Sought: the share of Cd replaced by Zn that brings the lattice parameter c of Cd5Se2S3 (Cm) to 10.02 Å, within 0.03 Å. Each run uses Stillinger-Weber in LAMMPS 22 Jul 2025. The choice is limited to 0, 40, 60, 80 and 100 %, since calculations are possible at these settings and at no others.

Starting at 60 %, the result is 9.82 Å.

Since the result is too low and a single run says nothing about direction, 80 % is tried next. The result is 9.68 Å.

The last two runs, joined by a straight line, point to about 31 %. At 40 %, the nearest available setting, the result is 10.00 Å.

That meets the target: at 40 %, the result is 10.00 Å, after three runs.

The following table gathers these runs in the order in which they were made.

<table>
<tr><th>share replaced (%)</th><th>c (Å)</th></tr>
<tr><td>60</td><td>9.82</td></tr>
<tr><td>80</td><td>9.68</td></tr>
<tr><td>40</td><td>10.00</td></tr>
</table>